The search covers 12 crystals of space group Imm2 that contain germanium. Sought: a bulk modulus of 204 GPa within 6 GPa, calculated with SevenNet-0 in SevenNet, one candidate per run.

Candidates and their formation energy from prior calculations:

| candidate | formation energy (eV/atom) |
|---|---|
| Si3Ge5Sn2 | 0.03 |
| Si2Ge3Sn | 0.02 |
| Mg2Zn2SiGeO8 | -2.16 |
| Si4Ge3Sn3 | 0.08 |
| VMo3Si4Ge4 | -0.34 |
| Si4Ge5Pb | 0.10 |
| TaW3Si7Ge | -0.36 |
| VW3Si7Ge | -0.37 |
| Si4Ge5Sn | 0.02 |
| SiGe | -0.01 |
| NbW3Si7Ge | -0.38 |
| TiRuGe2O8 | -1.79 |

Earlier results for crystals of space group Imm2 that contain germanium show that a higher formation energy mostly goes with a lower bulk modulus. This guides the choice of the next candidate. First run on SiGe: 70 GPa. Being below the target, this result points to a crystal with a lower formation energy. TiRuGe2O8, whose formation energy is -1.79 eV/atom, gives 199 GPa. With 199 GPa, TiRuGe2O8 meets the target. Runs made: two runs.